We want to know at which biaxial strain in the (001) plane the volume per atom of ErAl2 (cubic Laves) comes to 20.056 Å³, give or take 0.020 Å³. The calculations were done with SevenNet-0 in SevenNet. I should say that runs are possible at 0, +0.8, +1.6 and +2.4 % and at nothing in between.

I started at +1.6 %, which gave 20.208 Å³. Up to now the value is too high. It is known that stretching a crystal usually gives it more volume. Following that, the search moves on to +0.8 %, where the result is 20.049 Å³. This result is close enough to 20.056 Å³, so no further runs are needed. The search took two runs in total. Interpolating between the runs, exactly 20.056 Å³ would be reached at about +0.835 %.